The volume per atom of NbWSeS3 (P3m1) depends on the biaxial strain in the (0001) plane. Which biaxial strain in the (0001) plane gives 18.58 Å³, within 0.06 Å³? PBE+D3(BJ) calculations in VASP 6.6.1 are used to find out. Runs are available only at -2, -1, 0, +1 and +2 %.

At -1 %, the first run gives 18.32 Å³. The value is too low, and stretching a crystal usually gives it more volume. So 0 % comes next. It gives 18.61 Å³. This is within the tolerance. The search ends.